Target: a density of 9.95 g/cm³ ± 0.03 g/cm³ for CoNi (P4/mmm). Setting varied: pressure. Method: PBEsol, run in Quantum ESPRESSO. The accessible settings are limited to 0, 5, 10 and 15 GPa.

First run: 0 GPa, giving 9.39 g/cm³. So far the value is too low, and pressure raises the density. Hence the next run uses 10 GPa. Result: 9.77 g/cm³. A linear estimate from the last two runs gives about 14.7 GPa. The next run uses the nearest setting, 15 GPa, and gives 9.94 g/cm³. That is within the tolerance. The search stops here, after three runs.